### Matching a target formation energy within a set of crystals of space group Cmmm

The search covers 9 crystals of space group Cmmm. Target: a formation energy of -0.439 eV/atom, within 0.090 eV/atom. Each run is one PBEsol calculation in Quantum ESPRESSO for one candidate. Known in advance: the mean atomic mass of each candidate. Here it is:

| candidate | mean atomic mass (u) |
|---|---|
| SrCd2O3 | 60 |
| CdSn2Pb3Te6 | 145 |
| Al8CoRh2IrRu4 | 67 |
| TiSi3O8 | 22 |
| MgNb2O6 | 34 |
| TiTaO4 | 49 |
| NaMnF4 | 26 |
| TaV3O8 | 38 |
| Co3PtSi8 | 50 |

Earlier results for crystals of space group Cmmm show that a higher mean atomic mass mostly goes with a higher formation energy. This guides the choice.

We start with SrCd2O3. The result is -1.446 eV/atom. Since the result is too low, we choose a crystal with a higher mean atomic mass. This is Al8CoRh2IrRu4, at 67 u. Its result is -0.795 eV/atom. This is too low. So the next crystal should have a higher mean atomic mass. We take CdSn2Pb3Te6, with mean atomic mass 145 u. It gives -0.316 eV/atom. Result: no match. By the search rule and the data so far, the mean atomic mass should lie between 67 u and 145 u. The remaining candidates all fall outside this range. Closest result: CdSn2Pb3Te6, with -0.316 eV/atom.